## Determination of the strain along [0001] under uniaxial stress at which GaInP2 (P3m1) attains a specified uniaxial stress

This entry determines, by calculations with PBEsol in Quantum ESPRESSO, the strain along [0001] under uniaxial stress that brings the uniaxial stress of GaInP2 (P3m1) to -1.434 GPa within 0.100 GPa. Results can be obtained at -1, -0.5, +0.5 and +1 % and at no other setting.

At +0.5 %, the starting point, the result is 0.708 GPa. It is known that more stretching needs more tensile stress. With the current value too high, the appropriate next setting is therefore -0.5 %, giving -0.713 GPa.

Linear estimation from the last two runs suggests -1.01 %. Taking the nearest available setting, -1 %, one obtains -1.432 GPa. This falls within the tolerance of the target, so the search ends.

Table of runs, in order of execution:

\begin{tabular}{lr}
\hline
strain (\%) & uniaxial stress (GPa) \\
\hline
0.5 & 0.708 \\
-0.5 & -0.713 \\
-1 & -1.432 \\
\hline
\end{tabular}